### Which biaxial strain in the (0001) plane gives WS2 (P6_3/mmc) the band gap we want?

At which biaxial strain in the (0001) plane does the band gap of WS2 (P6_3/mmc) reach 0.750 eV, within 0.020 eV? We answer this with PBE calculations in CP2K. For the geometry, we used structures that had already been relaxed with PBE+D3(BJ). You can only run the calculation at the following settings: 0, +1.2, +2.4 and +3.6 %.

The calculation at 0 % comes out at 0.883 eV. With +2.4 %, the next run gives 0.761 eV. This is the only direction left, because the first run used the last setting at one end of the range and its value was too high. We are within the tolerance now, so the search stops here after two runs.